Tuning the band gap of GeSnO2 (Cmc2_1) by pressure

This search varies the pressure for GeSnO2 (Cmc2_1). The target is a band gap of 1.274 eV, give or take 0.020 eV. The calculations use PBEsol in GPAW 26.7.0. All structures come from an earlier relaxation with rev-vdW-DF2. We can run at 0, 1.5, 3 and 4.5 GPa. No other settings are possible.

We start at 0 GPa. The result is 1.401 eV. The first run sat at the edge of the available settings. Its value came out too high. All remaining candidates lie on one side, and 3 GPa is next. It yields 1.161 eV. Drawing a straight line through the last two results gives about 1.6 GPa. The nearest setting we can use is 1.5 GPa. There the value is 1.273 eV. This is within the tolerance of the target, 1.274 eV. The search ends here, after three runs.

The following table collects every run, in order of execution.

| pressure (GPa) | band gap (eV) |
|---|---|
| 0 | 1.401 |
| 3 | 1.161 |
| 1.5 | 1.273 |